At which pressure does SeS (P2) reach a mean nearest-neighbour distance of 2.2254 Å, within 0.0010 Å? We answer that by running PBE+D3(BJ) calculations in GPAW. Keep in mind that the choices are 0, 1.5, 3 and 4.5 GPa. We can't do a run at any other setting.

At 0 GPa, the result is 2.2030 Å.
Too low on the first try, and that was at the end of the range, so there is nothing further in that direction. We go to 1.5 GPa, which comes out at 2.2124 Å.
A linear estimate based on the last two runs says about 3.6 GPa. The nearest setting we have is 3 GPa, giving 2.2194 Å.
A straight line through the last two runs hits the target at about 4.3 GPa. The nearest setting we can use is 4.5 GPa, which gives 2.2248 Å.
This result meets the target within the tolerance, and with four runs made, we're finished.